Which share of Br replaced by Cl brings the formation energy of CsAg2Br3 (Cmcm) to −0.921 eV/atom within 0.003 eV/atom? PBEsol runs in GPAW decide it. Only 0, 33.3, 66.7, 83.3 and 100 % are available as settings.

Beginning at 66.7 %: −0.961 eV/atom.

Below target, direction unknown. Second run at 33.3 %: −0.941 eV/atom.

Right direction, not far enough. Next 0 %: −0.923 eV/atom.

This is within tolerance, and the search ends after three runs.